# Finding the share of Al replaced by Ga at which Al5InAs5P (Cm) reaches a target volume per atom

To find the share of Al replaced by Ga that brings the volume per atom of Al5InAs5P (Cm) to 23.52 Å³ (tolerance 0.08 Å³), we ran a series of GFN1-xTB calculations in tblite. Only the settings 0, 40, 60, 80 and 100 % are accessible in the present set of runs.

The first run, at 0 %, gives 22.25 Å³.
60 % was tried next, because the first run, made at the end of the range of settings, gave a value that was too low and left candidates on one side only. It gave 23.16 Å³.
From a straight line through the two most recent points, the target lies at roughly 84 %. At 80 %, the closest setting available, we obtain 23.55 Å³.
This lies within the tolerance, and the search for 23.52 Å³ ended after three runs.